Problem: which of 11 films that contain iridium has a work function of 4.525 eV, within 0.060 eV? The work function is calculated with LDA in SIESTA, one candidate at a time. Earlier calculations give the mean nearest-neighbour distance for each candidate, as listed below.

```
candidate          crystal structure                    film  mean nearest-neighbour distance (Å)
Nb2Zn3Ir3(111)                     –  9 Å, Ir at the surface                               2.6025
LiIr(11-20)                  WC type                   6.6 Å                               2.5392
Ti2Al3Ir3(111)                     –  9 Å, Ir at the surface                               2.5517
Cu2AgIr(001)                       –  9 Å, Ir at the surface                               2.5324
ZrIr3(111)                Cu3Au type                   9.2 Å                               2.7001
Al3Ir(11-20)                P6_3/mmc                  10.7 Å                               2.4739
CdCoIrSi(110)                   P4mm                   4.0 Å                               2.3714
IrRuO4(100)                  P-42_1m                   8.9 Å                               1.9159
IrO2(100)                          –   9 Å, O at the surface                               1.9348
Zr2AuIrSn2(11-20)                R3m                   6.8 Å                               2.6719
NiIrSi2(100)                  Pmn2_1                   7.0 Å                               2.2821
```

Among films that contain iridium, a larger mean nearest-neighbour distance has mostly gone with a smaller work function in earlier results. The search uses this as a guide.

Ti2Al3Ir3(111) is calculated first and gives 4.423 eV. To raise the result, LiIr(11-20) is taken next, with a smaller mean nearest-neighbour distance of 2.5392 Å. It gives 3.587 eV. The rule of thumb fails for LiIr(11-20), whose result moved away from the target. So the mean nearest-neighbour distance is not sufficient as a guide, and the search proceeds. Since the value is below the target, we move to a smaller mean nearest-neighbour distance and take NiIrSi2(100), whose mean nearest-neighbour distance is 2.2821 Å. The result is 4.951 eV. The linear estimate from the last two results is a mean nearest-neighbour distance of about 2.3624 Å. The closest remaining candidate is CdCoIrSi(110), at 2.3714 Å, which gives 4.819 eV. The last result is too high, so the next candidate has a larger mean nearest-neighbour distance: Al3Ir(11-20), with 2.4739 Å. It gives 4.515 eV. This crystal meets the target 4.525 eV within the tolerance, so it is the one sought. The search ends after five runs.